The question was which of 14 lead-doped crystals has a substitution energy of -0.59 eV, within 0.10 eV. We calculated the substitution energy for one candidate at a time with HSE06 in the unnamed plane-wave code. The table below lists the distance to the site's neighbours of each candidate, taken from earlier calculations.

| candidate | crystal structure | defect | mean distance to neighbours (Å) |
|---|---|---|---|
| Al3Rh2Ru | P4/mmm | Pb-doped, cell of 24 atoms | 2.66 |
| Ba5Ga5Sn | P-6m2 | Pb-doped, cell of 44 atoms | 3.55 |
| Al3Ni2 | P-3m1 | Pb-doped, cell of 30 atoms | 2.78 |
| ZnGeAs2 | I-42d | Pb-doped, cell of 40 atoms | 2.66 |
| Y2O3 | Ia-3 | Pb-doped, cell of 40 atoms | 2.36 |
| La4InTe3 | I4/mmm | Pb-doped, cell of 32 atoms | 3.25 |
| CuSn2Sb3 | Cc | Pb-doped, cell of 36 atoms | 2.92 |
| In2Si2O7 | C2/m | Pb-doped, cell of 33 atoms | 2.35 |
| TiAl | P4/mmm | Pb-doped, cell of 32 atoms | 2.93 |
| Sr6TaO8 | Fm-3m | Pb-doped, cell of 30 atoms | 2.80 |
| GaPt5P | P4/mmm | Pb-doped, cell of 28 atoms | 2.87 |
| LiNb3O8 | Cmcm | Pb-doped, cell of 48 atoms | 2.29 |
| Ti3AlC | Pm-3m | Pb-doped, cell of 40 atoms | 3.00 |
| CuAsS | Pnma | Pb-doped, cell of 48 atoms | 2.70 |

For lead-doped crystals, earlier results indicated that the substitution energy is mostly lower where the distance to the site's neighbours is larger. The choice was guided by this. First calculated was Pb-doped CuAsS, with a substitution energy of 0.57 eV. Since the result was too high, we chose Pb-doped GaPt5P, with a larger distance to the site's neighbours (2.87 Å). Its result was 1.82 eV. This went the wrong way for Pb-doped GaPt5P, contrary to the rule of thumb. Clearly the distance to the site's neighbours did not account for everything, and the search continued. Since the result was too high, we chose Pb-doped La4InTe3, with a larger distance to the site's neighbours (3.25 Å). Its result was -0.65 eV. This was the crystal we were looking for, so the search ended after three runs.